To find a crystal among 15 crystals that contain sulfur whose formation energy is −1.9573 eV/atom, within 0.0700 eV/atom, we run SevenNet-0 calculations in SevenNet 0.13.0 for one candidate at a time. We already know the mean atomic mass of every candidate, as the table below shows.

```
candidate           structure  mean atomic mass (u)
Ni3Bi2S2                 C2/m                    94
Ni3Sn2S2                 R-3m                    68
CoCu2S4                  Imma                    45
SrZrS2F2                 P4mm                    47
MoSnS4                   Imma                    57
CaSnS3                   P4mm                    51
ScFeS3       cubic perovskite                    39
Ca4As2S                  P3m1                    49
CoS                 NiAs type                    45
Li2SO4                 P2_1/c                    16
Pb2TeS                   C2/m                   144
Zn3Be3Se2S4                Cm                    42
GaIn2BiS6                  R3                    70
CuSbS2                   R-3m                    62
CdSO4                  Pmn2_1                    35
```

For crystals that contain sulfur, a higher mean atomic mass mostly goes with a higher formation energy, as earlier results show. We use this to choose among the candidates.

A first calculation for Ni3Sn2S2 yields a formation energy of −0.4034 eV/atom.

The result is too high. Following the rule of thumb, we pick Li2SO4, which has a lower mean atomic mass of 16 u, and obtain −1.9387 eV/atom.

It matches the target of −1.9573 eV/atom, and the search stops with this crystal.